## How to set the biaxial strain in the (010) plane so that TiPdSi2 (Pmc2_1) reaches a chosen volume per atom

At what biaxial strain in the (010) plane does TiPdSi2 (Pmc2_1) reach a volume per atom of 15.00 Å³, to within 0.02 Å³? Calculations with PBE in VASP can settle this. Only the following settings are available for the runs: -2, -1, 0, +1 and +2 %.

I started at -1 %, which gives 14.83 Å³. At this point the result is too low. The physics helps here: stretching a crystal usually gives it more volume. So +1 % is the sensible next step, and it returns 15.01 Å³. That meets the target within the tolerance, and the search ends here.